# Crystals that contain potassium: identification of a crystal with a target formation energy

This section searches 14 crystals that contain potassium for a formation energy of −3.3629 eV/atom, within 0.1000 eV/atom. Calculations are done individually with SIESTA, using PBE. Values of volume per atom for each candidate, from earlier calculations, are listed below.

```
candidate,structure,volume per atom (Å³)
KScNb2O6,P4/mmm,12.9
K2Be2SbAs,P-6m2,25.5
K2BrClO6,Cm,17.3
K2MoO4,spinel,18.2
K3LiCr2O8,P-3m1,15.3
RbKSn2O3,R-3m,23.9
KScZr2O6,P4/mmm,13.8
RbKCu2O3,R-3m,24.5
K2SiO3,Cmc2_1,17.1
K2SnCl6,P4/mnc,28.5
KCu4S3,P4/mmm,17.7
K2YTe2F,Cmmm,32.0
K2LiAlF6,Fm-3m,12.6
K2AgSb,Cmcm,34.9
```

Among crystals that contain potassium, a larger volume per atom has mostly been found together with a higher formation energy in earlier results. This trend is used to select candidates.

The first candidate is K2SiO3. Its formation energy comes out as −2.3373 eV/atom. Since the value is above the target, K2LiAlF6 is chosen next for its smaller volume per atom of 12.6 Å³. It yields −3.3300 eV/atom. The crystal therefore matches the target, and no further candidates are needed.